This example searches among 11 crystals that contain titanium. The goal is a formation energy of -1.5976 eV/atom, within 0.0600 eV/atom. Each run calculates one candidate with r2SCAN in the unnamed plane-wave code.

The table lists the mean nearest-neighbour distance for each candidate. These values come from earlier calculations.

| candidate | structure | mean nearest-neighbour distance (Å) |
|---|---|---|
| Ti3Ag | P6_3/mmc | 2.8268 |
| TiCo6W | P-6m2 | 2.4433 |
| TiRh7 | Fm-3m | 2.6929 |
| HfTi2CN2 | I4/mmm | 2.1215 |
| Ti3TaAl2N2 | P3m1 | 2.2728 |
| TiAl3Co4 | Im-3m | 2.4809 |
| TiSiN2O | Cc | 1.7057 |
| Ti2Ta2Si3Ge | Pmm2 | 2.5687 |
| ZrTiTa2Si4 | Pmm2 | 2.6004 |
| ZrHf2TiC2N2 | P4/mmm | 2.1980 |
| Ti3Mo3Si4 | Amm2 | 2.4724 |

Earlier results for crystals that contain titanium show that those with a larger mean nearest-neighbour distance mostly have a higher formation energy. We use this to choose the next candidate. Start with TiSiN2O. Its formation energy is -1.8929 eV/atom. The value falls short of the target. Next is HfTi2CN2, with a larger mean nearest-neighbour distance, namely 2.1215 Å. The calculation gives -1.6112 eV/atom. This matches the target of -1.5976 eV/atom, so this crystal is the answer.